**Locating the pressure that gives Ga2TeSe (R3m) a chosen maximum zone-centre phonon frequency without LO shift**

For Ga2TeSe (R3m), the question is which pressure gives a maximum zone-centre phonon frequency without LO shift of 291.5 cm⁻¹, to within 3.0 cm⁻¹. It is answered with SevenNet-0+D3(BJ) calculations in SevenNet. The available settings are limited to 0, 2, 4 and 8 GPa.

At 0 GPa, the first result is 270.7 cm⁻¹. Too low at the first, end-of-range setting. That leaves settings on one side only. The next, 4 GPa, gives 304.3 cm⁻¹. Drawing a straight line through the last two results gives about 2.5 GPa, so the next run is at 2 GPa, the nearest setting. It gives 290.2 cm⁻¹. That is close enough to 291.5 cm⁻¹, and the search finishes here.

Each run mentioned above appears in the following table, earliest first.

| pressure (GPa) | max. phonon at Γ, no LO shift (cm⁻¹) |
|---|---|
| 0 | 270.7 |
| 4 | 304.3 |
| 2 | 290.2 |